The band gap of CuI (zinc blende) should come to 1.44 eV, within 0.01 eV. I searched for the biaxial strain in the (111) plane that does this, using PBE in SIESTA 5.4.2. Keep in mind that the settings are limited to -2, -1, 0, +1 and +2 %.

I began with a run at 0 %. It came out at 1.40 eV. That is too low. One run doesn't tell which way to go, so I ran a second one at +1 %. It gave 1.34 eV.

Drawing a straight line through the last two points gives about -0.7 %. The closest I could run was -1 %, which gave 1.42 eV. The value moved the right way but didn't get there. So I pushed on to -2 %, which gave 1.44 eV. This lies within the tolerance of the target. The search took four runs.